Finding the biaxial strain in the (111) plane that gives Li2InNi (F-43m) a chosen density

The task is to find the biaxial strain in the (111) plane at which Li2InNi (F-43m) has a density of 5.23 g/cm³, within 0.02 g/cm³. The calculations are carried out with PBEsol in VASP. Calculations are possible at -2.4, -1.2, 0, +1.2 and +2.4 %, but not at any setting in between.

Starting at 0 %, we obtain 5.43 g/cm³. At this stage the value is too high. We know that stretching a crystal usually lowers its density, so we move to +1.2 % and obtain 5.33 g/cm³.

A linear estimate from the last two runs puts the target at about +2.4 %. The nearest setting we can use is +2.4 %, giving 5.23 g/cm³. The target of 5.23 g/cm³ is met within the tolerance, and the search ends here.